Which of 9 crystals that contain thorium has a Young's modulus of 68 GPa, within 4 GPa? The candidates were calculated one at a time with r2SCAN in the unnamed code to answer this.

For each candidate, the mean nearest-neighbour distance is already known from previous calculations and is shown below.

| candidate | structure | mean nearest-neighbour distance (Å) |
|---|---|---|
| ThAl8Ni4 | I4/mmm | 2.5931 |
| Th2GaH4 | I4/mcm | 2.2228 |
| ThY3 | Cu3Au type | 3.5894 |
| ThRh | Cmcm | 2.8633 |
| ThSbTe | P4/nmm | 3.2414 |
| ThP | CsCl type | 3.0810 |
| ThPt3 | Cu3Au type | 2.9818 |
| Th2AsPTe2 | P-4m2 | 3.0823 |
| Th2SiGeO8 | I-4m2 | 1.8088 |

For crystals that contain thorium, previous results indicate that the Young's modulus is mostly lower when the mean nearest-neighbour distance is larger, and the search made use of this.

The search begins with Th2GaH4, which gives a Young's modulus of 167 GPa. Since the result lies above the target, the next candidate has a larger mean nearest-neighbour distance. It is ThSbTe, at 3.2414 Å, and it gives 92 GPa. Drawing a straight line through the last two points gives a mean nearest-neighbour distance of roughly 3.5674 Å for the target, and the nearest remaining candidate, ThY3 (3.5894 Å), yields 56 GPa. After three runs, the search closes without finding the crystal. The rule that guided it, applied to the values obtained, calls for a mean nearest-neighbour distance from 3.2414 Å to 3.5894 Å, but no remaining candidate has a mean nearest-neighbour distance in that range. The closest value came from ThY3, which gave 56 GPa.